**Locating a crystal with a chosen mean nearest-neighbour distance among crystals of space group Cm**

Which of 13 crystals of space group Cm has a mean nearest-neighbour distance of 2.070 Å, within 0.030 Å? We answer this by calculating one candidate at a time with LDA in SIESTA. We already know the mean atomic mass of all candidates, as listed here.

```
candidate      mean atomic mass (u)
Mg2Sn2SeS3                       58
Hf2Ti2NbN5                       62
Hf2NbW2N5                        89
CdGe2SnN4                        54
Zn3SeS2                          57
Al2GaBSb2As2                     66
In2Cd3SnO8                       58
AlBP2                            25
CoMoSe2S2                        63
Nb2W2TeSe7                      103
Al3Ga3SbAs3P2                    58
Y2C2IBr                          68
LiSiGeN3                         25
```

For crystals of space group Cm, earlier results indicate that the mean nearest-neighbour distance is mostly larger when the mean atomic mass is higher. The next candidate is chosen with this in mind.

For Mg2Sn2SeS3, the first candidate, the mean nearest-neighbour distance is 2.699 Å. The value exceeds the target. A candidate with a lower mean atomic mass is AlBP2 (25 u), and its result is 2.051 Å. This value matches the target of 2.070 Å, so the crystal is the one sought, and we stop here.